Search for a target minimum direct gap among crystals that contain sodium

Which of 15 crystals that contain sodium has a minimum direct gap of 1.013 eV, within 0.200 eV? The minimum direct gap is calculated with WC in GPAW 26.7.0, one candidate at a time. The structures used here had been relaxed with PBEsol in a previous step. For all candidates, the mean atomic mass is known in advance:

\begin{tabular}{lrr}
\hline
candidate & structure & mean atomic mass (u) \\
\hline
NaLaZr2O6 & Fm-3m & 44.03 \\
Na2O & Pn-3m & 20.66 \\
Na3TaS4 & P-43m & 47.27 \\
NaAgB2Se4 & I422 & 58.55 \\
NaLiLa2Sn4O12 & Pm & 48.73 \\
NaLiAl2O4 & C2/m & 18.49 \\
NaLaZr2O6 & Pmm2 & 44.03 \\
NaMgF3 & Pnma & 20.86 \\
NaLaZr2O6 & Imm2 & 44.03 \\
Na2Zn2SeC & P4mm & 44.62 \\
NaIn3P2Te2 & P-4m2 & 85.57 \\
K2NaGaAs2 & Ibam & 53.46 \\
NaZnAs & P4/nmm & 54.43 \\
NaCl & rock salt & 29.22 \\
NaZnHBr2 & Pmmm & 49.84 \\
\hline
\end{tabular}

Among crystals that contain sodium, a higher mean atomic mass has mostly gone with a smaller minimum direct gap in earlier results, and the search uses this as a guide.

The search begins with NaZnAs. Its minimum direct gap is 0.427 eV. Being below the target, this calls for a lower mean atomic mass. NaZnHBr2, at 49.84 u, gives 2.346 eV. A linear estimate from the last two results places the target near a mean atomic mass of 53.03 u. The closest remaining candidate is K2NaGaAs2, at 53.46 u, with 0.924 eV. This crystal meets the target of 1.013 eV within the tolerance, and the search stops.